### Picking a crystal by its band gap among crystals of space group P2/m that contain selenium

So we have 8 crystals of space group P2/m that contain selenium to pick from. Target band gap: 0.470 eV, tolerance 0.010 eV. Calculations are LDA in GPAW, one crystal at a time. We didn't relax the structures in this step. They'd been relaxed with r2SCAN before.

Here's the mean atomic mass of each candidate. That part is known already.

| candidate | mean atomic mass (u) |
|---|---|
| Sn6Te5Se | 119.1 |
| Pb6Te5Se | 163.3 |
| Pb8Se5S3 | 134.3 |
| Sn8SeS7 | 78.3 |
| Pb2TeSe | 155.2 |
| Pb8SeS7 | 122.6 |
| ZrHf3Se8 | 104.9 |
| Ge2Sn4Te3Se3 | 103.3 |

Here is a useful trend. Among crystals of space group P2/m that contain selenium, when the mean atomic mass is higher, the band gap is mostly larger too. Earlier results show this. We follow it.

The first run is ZrHf3Se8, and it gives 0.000 eV. The value is too low, so we move to a higher mean atomic mass. We take Pb6Te5Se (163.3 u) and get 0.477 eV. So this is the crystal we were looking for.